## Finding the thickness of a film with (110) faces that gives BPC2 (P222_1) its target minimum direct gap

This memo tracks a search: for BPC2 (P222_1), what thickness of a film with (110) faces brings the minimum direct gap to 0.323 eV within 0.005 eV? Each run uses vdW-DF-cx in SIESTA 5.4.2. Before these calculations, the structures were relaxed with a different method, PBEsol. The choice is restricted to the settings we can actually run, which are 5.7, 8.6, 11.4 and 14.3 Å.

Our first run is at 11.4 Å. It comes out at 0.425 eV. Too high so far. One run is not enough to know which way to go, so a second one at 5.7 Å follows, giving 0.325 eV. Good enough: it is inside the tolerance band around 0.323 eV, so no further runs are needed.